My aim was to find a crystal among 15 films that contain iron with a net spin moment per atom of 1.25 μB, allowing a deviation of 0.06 μB. Each candidate was calculated separately with PBEsol in VASP. Earlier calculations give the density of states near the Fermi level for every candidate. I list them below.

```
candidate	crystal structure	film	DOS within 0.2 eV of the Fermi level (states/eV per atom)
GaFe2N(100)	P2_1	8.1 Å	0.7
Sr2Fe2Se2OF2(100)	I4/mmm	8.0 Å	0.5
Fe5CoNi4(110)	P2/m	6.4 Å	1.0
Fe3NiB4(001)	–	8 Å, Ni at the surface	0.7
MnFe2Co3(010)	–	12 Å, Mn at the surface	1.0
LaFeSi(100)	P4/nmm	4.0 Å	0.4
Mn2Fe3(001)	–	13 Å, Mn at the surface	1.2
CsFe2As2(101)	I4/mmm	3.6 Å	0.7
MnFePdSi(110)	F-43m	4.1 Å	0.9
FeGe2(101)	I4/mcm	7.5 Å	0.6
Hf2Fe3Co5(110)	–	10 Å, Hf at the surface	0.7
Zr3FeCo2B3C3(100)	–	10 Å, Fe at the surface	0.6
Fe2CoAu(110)	Pmmm	4.3 Å	1.1
FePt(110)	–	11 Å, Fe at the surface	0.9
NbFe2(10-10)	P6_3/mmc	4.1 Å	1.4
```

I chose the next candidate based on earlier results for films that contain iron, where a higher density of states near the Fermi level usually comes with a larger net spin moment per atom.

I began the search with LaFeSi(100) and obtained 0.31 μB.

To bring the result up, I went to GaFe2N(100), which has a higher density of states near the Fermi level (0.7 states/eV per atom). Its result was 0.56 μB.

Since the result was below the target, I moved to a higher density of states near the Fermi level and tried Fe5CoNi4(110) (1.0 states/eV per atom), which gave 1.80 μB.

This was too high, so I chose a crystal with a lower density of states near the Fermi level next: MnFePdSi(110), whose density of states near the Fermi level is 0.9 states/eV per atom. It gave 1.28 μB.

So this is the crystal I was searching for, and I stopped at this point.